**Finding the pressure that gives CaSbCN (R3m) a chosen maximum zone-centre phonon frequency without LO shift**

To find the pressure for which the maximum zone-centre phonon frequency without LO shift of CaSbCN (R3m) is 1731.0 cm⁻¹ (within 0.7 cm⁻¹), I ran a series of PBEsol calculations in the unnamed code. Only 0, 0.5, 1 and 1.5 GPa can be used as settings.

Starting at 0 GPa, I obtain 1744.0 cm⁻¹. First run: an extreme setting, and the value is too high. There is nothing further out in that direction, so the search moves the other way. 1 GPa gives 1733.4 cm⁻¹.

That moved the result toward the target without reaching it, so the next run was further along, at 1.5 GPa. It yields 1730.5 cm⁻¹. This is within the tolerance of the target, so I stopped the search here. Interpolated between the calculated points, the setting for exactly 1731.0 cm⁻¹ is roughly 1.414 GPa.